Goal: find the pressure at which the minimum direct gap of WMoS4 (P-6m2) equals 1.64 eV to within 0.01 eV. Method: LDA calculations in FLEUR. All structures had first been relaxed with PBE+D3(BJ). The properties were then calculated with another method. Only the following settings can be used in a run: 0, 2, 4 and 6 GPa.

We start at 0 GPa. The result is 1.55 eV.

The result of the first run, made at the edge of the range of settings, was below the target. This leaves settings on one side only. Of these, 4 GPa is run next, with the result 1.64 eV.

This lies within the tolerance around the target, and the search is complete after two runs.